Finding the biaxial strain in the (001) plane that gives LaMg (CsCl type) a set volume per atom

At which biaxial strain in the (001) plane would the volume per atom of LaMg (CsCl type) come to 30.286 Å³, within 0.040 Å³? We answered this with r2SCAN+D3(BJ)-ATM runs in the unnamed code. Runs were possible only at -3, -2, -1 and 0 %.

A first run at −1 % gave 30.544 Å³. So far the value had been too high. As stretching a crystal usually gives it more volume, the search continued at −2 %, where the result was 30.300 Å³. This was within the tolerance, and the search ended after two runs.